Question: which of 14 films with (001) faces has a net spin moment per atom of 0.306 μB, within 0.040 μB? The net spin moment per atom is calculated with PBEsol in SIESTA, one candidate at a time. Table: density of states near the Fermi level for each candidate, from earlier calculations.

| candidate | crystal structure | film | DOS within 0.2 eV of the Fermi level (states/eV per atom) |
|---|---|---|---|
| HfVSe4(001) | P2_1/c | 11.9 Å | 0.441 |
| Cr3SbP2(001) | – | 9 Å, Sb at the surface | 0.740 |
| SrNiO2(001) | Cmcm | 5.6 Å | 0.718 |
| Sr2CrO4(001) | I4/mmm | 12.7 Å | 0.395 |
| Fe2MoB4(001) | Immm | 6.3 Å | 0.543 |
| Al4FeCo(001) | – | 13 Å, Fe at the surface | 0.758 |
| CoPt(001) | P2/m | 19.4 Å | 1.117 |
| Mn2AlGaGe2(001) | – | 12 Å, Ga at the surface | 0.530 |
| CoNi2Pd(001) | – | 9 Å, Co at the surface | 1.526 |
| CoCuRu(001) | – | 11 Å, Ru at the surface | 1.035 |
| CoNi(001) | Pmmn | 8.5 Å | 1.326 |
| Mn2Co4Pd3(001) | – | 12 Å, Mn at the surface | 0.904 |
| Co2Cu(001) | P2/m | 12.1 Å | 1.090 |
| VO2(001) | P4_2/mnm | 5.6 Å | 0.473 |

In earlier results for films with (001) faces, densities of states near the Fermi level and net spin moments per atom mostly rise together. A higher density of states near the Fermi level thus suggests a larger net spin moment per atom.

Starting with Cr3SbP2(001), the calculation gives 0.539 μB. Since the value is too high, the next candidate has a lower density of states near the Fermi level: Fe2MoB4(001), with 0.543 states/eV per atom. Result: 0.475 μB. To lower the result, the next crystal has a lower density of states near the Fermi level: HfVSe4(001), 0.441 states/eV per atom, giving 0.167 μB. Linear estimate from the last two results: density of states near the Fermi level about 0.487 states/eV per atom. The nearest remaining candidate, VO2(001) at 0.473 states/eV per atom, gives 0.333 μB. With this result the target 0.306 μB is met, and this crystal is the answer.